Using MACE-MPA-0 in MACE 0.3.16, we work through 11 crystals of three elements, one at a time, in search of a density of 4.89 g/cm³ within 0.40 g/cm³.

The mean atomic mass of each candidate is already known and appears in the following table.

\begin{tabular}{lr}
\hline
candidate & mean atomic mass (u) \\
\hline
BaMg2O3 (Immm) & 39 \\
TiZn2Pd (P4/mmm) & 71 \\
K2AgI3 (P-3m1) & 94 \\
HfSiO4 (Cmmm) & 45 \\
LaAlO3 (cubic perovskite) & 43 \\
FePtB (Fmmm) & 87 \\
HfMoSi4 (P4/mmm) & 64 \\
Mg5Zn3Se8 (R3m) & 59 \\
Ta2WB6 (R-3m) & 68 \\
SiCO4 (C222\_1) & 17 \\
Al5GaP6 (P31m) & 33 \\
\hline
\end{tabular}

The choice follows a trend from earlier results for crystals of three elements: where the mean atomic mass is higher, the density is mostly higher as well.

1. We begin with LaAlO3, which gives 6.40 g/cm³.
2. To bring the result down, we take a crystal with a lower mean atomic mass, namely Al5GaP6 at 33 u. Its result is 2.59 g/cm³.
3. From a linear estimate through the last two results, the target lies at a mean atomic mass of about 39 u. The closest remaining crystal, BaMg2O3 (39 u), gives 4.74 g/cm³.

The result matches the target within the tolerance, which identifies this crystal as the one sought.